# Which biaxial strain in the (0001) plane gives La2O3 (P-3m1) the wanted volume per atom

At which biaxial strain in the (0001) plane does the volume per atom of La2O3 (P-3m1) reach 16.57 Å³, within 0.01 Å³? We answer this with PBE+D3(BJ) calculations in CP2K. We can run the calculation at 0, +0.75, +1.5 and +2.25 %, but not at any other setting.

The search begins at 0 %, which gives 16.48 Å³.

Setting +0.75 % is tried next and gives 16.57 Å³. The choice follows from the last result being too low, since stretching a crystal usually gives it more volume.

The result is close enough to 16.57 Å³, and no further runs are needed.